Which biaxial strain in the (001) plane gives Rb2BrCl (P4/mmm) the static permittivity I want

This page records a search for the biaxial strain in the (001) plane that brings the static permittivity of Rb2BrCl (P4/mmm) to 8.6 (tolerance 0.2), using PBE in VASP. The only settings available for runs are -1.5, 0, +1.5 and +3 %.

First run: +3 %, result 13.0. The next run uses 0 % and gives 9.4. I chose it because the first run, made at the extreme setting, gave a result that was too high, so only settings on one side were left. I kept going the same way, to -1.5 %, and got 8.5. That is close enough to 8.6, so I ended the search here.